### A target c-axis product of resistivity and mean free path among crystals of space group I4/mmm that contain rhodium

Which of 9 crystals of space group I4/mmm that contain rhodium has a c-axis product of resistivity and mean free path of 7.05 ×10⁻¹⁶ Ω m², within 0.40 ×10⁻¹⁶ Ω m²? We calculated the c-axis product of resistivity and mean free path one candidate at a time with PBEsol in VASP.

For each candidate the volume per atom is already known from earlier calculations:

```
candidate  volume per atom (Å³)
Pt2Rh                     14.51
CaRh2P2                   15.30
BaRh2Ge2                  20.42
PtRh3                     13.86
NiRh2                     12.54
Cu2PtRh                   12.94
BaRh2As2                  20.66
YRh2Ge2                   17.08
LaRh2Ge2                  18.20
```

Among crystals of space group I4/mmm that contain rhodium, a larger volume per atom has mostly gone with a larger c-axis product of resistivity and mean free path in earlier results, and this guides which candidate to try. The first candidate is CaRh2P2, whose c-axis product of resistivity and mean free path comes out as 12.59 ×10⁻¹⁶ Ω m². Since the result is too high, we chose Cu2PtRh, whose volume per atom is smaller at 12.94 Å³, and obtained 7.26 ×10⁻¹⁶ Ω m². This lies within the tolerance around the target of 7.05 ×10⁻¹⁶ Ω m², so this crystal is the one sought, found after two runs.